**Matching a target longitudinal speed of sound within crystals that contain strontium**

The question is which of 13 crystals that contain strontium reaches a longitudinal speed of sound of 3.94 km/s, within 0.09 km/s. Each candidate is calculated in turn, with PET-MAD-S 1.6 in UPET.

Table: mean nearest-neighbour distance for each candidate, from earlier calculations.

| candidate | mean nearest-neighbour distance (Å) |
|---|---|
| BaSrGe6 (Fm-3m) | 3.211 |
| BaSrF4 (P4/mmm) | 2.561 |
| SrZnF4 (Cmc2_1) | 2.072 |
| Sr2VInO6 (P4/mmm) | 2.093 |
| Sr2CdSe2F2 (P-4m2) | 2.567 |
| Sr2HgPt (R3m) | 3.004 |
| SrZnSi3 (I4mm) | 2.646 |
| BaSrMg2 (Cm) | 3.417 |
| SrCaMg4 (P6_3mc) | 3.349 |
| Sr2Ca2SiGe (Pmn2_1) | 3.116 |
| KSr2AsI2 (P-6m2) | 3.309 |
| SrLiN (P4_2/mmc) | 2.183 |
| Sr6BiSbN2 (Fm-3m) | 2.815 |

The choice uses a trend seen before in crystals that contain strontium. Crystals of this kind with a larger mean nearest-neighbour distance mostly have a lower longitudinal speed of sound. The search starts with BaSrMg2. Result: 3.17 km/s. Below the target. Next candidate: Sr2Ca2SiGe, with a smaller mean nearest-neighbour distance of 3.116 Å. Result: 4.63 km/s. A straight line through the last two results puts the target at a mean nearest-neighbour distance of about 3.258 Å. Closest among those left is BaSrGe6 (3.211 Å), which gives 3.92 km/s. This crystal meets the target. The search is complete.